To find the thickness of a hydrogen-capped film with (111) faces at which the minimum direct gap of C (diamond) comes to 2.65 eV (within 0.02 eV), I did a series of PBEsol calculations with GPAW. The setup allows runs at 4.1, 8.2, 12.3 and 16.4 Å, but not at any other setting.

The first run, at 4.1 Å, gave 3.03 eV. After the first result came back too high at an end of the range, the search could only go one way. 12.3 Å was next in line and returned 2.72 eV. Right direction, not far enough. Going on to 16.4 Å gave 2.65 eV. That was close enough, so the search ended after three runs.